Calculations with PET-OMAD-S in UPET show at which pressure the lattice parameter a of Nb3Si (Pm-3n) comes to 5.004 Å, within 0.004 Å. Only the settings 0, 2, 4, 6 and 8 GPa are available for runs.

A first run at 8 GPa gives 4.988 Å.
The current result is too low. Because pressure usually shortens the lattice parameters, the search turned to 4 GPa, which gave 5.023 Å.
The last two runs suggest, on a straight line, about 6.2 GPa. So the next run is at 6 GPa, the nearest setting. It gives 5.005 Å.
This is close enough to the target of 5.004 Å. The search stops here.